The mean nearest-neighbour distance of crystals that contain niobium and the search for a specified value

Among 13 crystals that contain niobium, one with a mean nearest-neighbour distance within 0.0300 Å of 1.9357 Å is sought. Calculations are performed with r2SCAN in VASP 6.6.1 for a single candidate at a time.

For all candidates, the mean atomic mass is available in advance, as shown below.

| candidate | mean atomic mass (u) |
|---|---|
| Ta2NbN3 (P3) | 82.80 |
| TaNb2CoRu8 (Cm) | 102.85 |
| NbMo3 (P2_1/m) | 95.19 |
| Ti2Ta2NbC5 (R3m) | 61.06 |
| YNbNi2Sn2 (R3m) | 89.44 |
| NbSn2BiO6 (Amm2) | 63.53 |
| ZrNbN2 (Imma) | 53.04 |
| TaNb6N7 (R-3) | 59.75 |
| TaNb5C6 (P-6) | 59.80 |
| Li2TaNbO6 (C2) | 38.37 |
| NbFeO4 (P2/c) | 35.46 |
| TiNb2N3 (P-3m1) | 45.95 |
| NbRhGe (half-Heusler) | 89.48 |

The choice of candidates is guided by earlier results for crystals that contain niobium, in which a higher mean atomic mass mostly accompanies a larger mean nearest-neighbour distance.

For TaNb5C6, the first candidate, the mean nearest-neighbour distance comes out as 2.1660 Å.

Since the result is too high, the search moves to a lower mean atomic mass. The candidate Li2TaNbO6, whose mean atomic mass is 38.37 u, gives 1.9808 Å.

The value is above the target. A lower mean atomic mass is therefore sought, and NbFeO4 (35.46 u) is calculated next, giving 1.9184 Å.

It is thus the crystal that was sought, and the search ends here.